A search among crystals of three elements for a target mean nearest-neighbour distance

The question considered here is which of 11 crystals of three elements reaches a mean nearest-neighbour distance of 2.780 Å to within 0.030 Å. Calculations in VASP with r2SCAN address it, candidate by candidate. The mean atomic mass of each candidate is already known and is listed in the following table.

\begin{tabular}{lrr}
\hline
candidate & structure & mean atomic mass (u) \\
\hline
Cu2AuBi & F-43m & 133.26 \\
YIn4N5 & C2/m & 61.82 \\
GaPt6As & P4/mmm & 164.39 \\
Ti2SiGe & P-6m2 & 49.11 \\
CdSnS2 & Pmmm & 73.81 \\
BiSbO4 & P-4m2 & 65.79 \\
Ti7NbS8 & P-6m2 & 42.78 \\
YNbO4 & Cmmm & 40.97 \\
HfTi3N4 & C2/m & 47.26 \\
Cr3AlB4 & Pmmm & 28.28 \\
Al4B2O & Cm & 20.79 \\
\hline
\end{tabular}

As earlier results for crystals of three elements show, those with a higher mean atomic mass mostly have a larger mean nearest-neighbour distance as well, and this relationship informs the order in which candidates are examined.

The calculation for Al4B2O, taken first, gives 1.872 Å. To raise the result, a candidate with a higher mean atomic mass is selected, namely GaPt6As (164.39 u). It yields 2.765 Å. With this result, the crystal sought has been found, the target of 2.780 Å having been met after two runs.